## Finding the share of Se replaced by S that gives ZnSe (zinc blende) a desired volume per atom

At which share of Se replaced by S does the volume per atom of ZnSe (zinc blende) come to 20.0 Å³, within a tolerance of 0.2 Å³? To answer this, a series of PBE calculations was run in Quantum ESPRESSO. Calculations are available only at 0, 25, 50, 75 and 100 %, so the answer can be given only in terms of these settings.

Starting at 0 %, the first run returns 23.5 Å³. With the first run at one end of the range producing a value that was too high, only settings lying on one side were left to examine. Of these, 50 % came next, and the result was 21.7 Å³.

From a straight line through the last two results, the target should be reached at about 97 %, and the run at the nearest available setting, 100 %, yields 20.1 Å³. No further calculation is required, as this result already lies within the tolerance.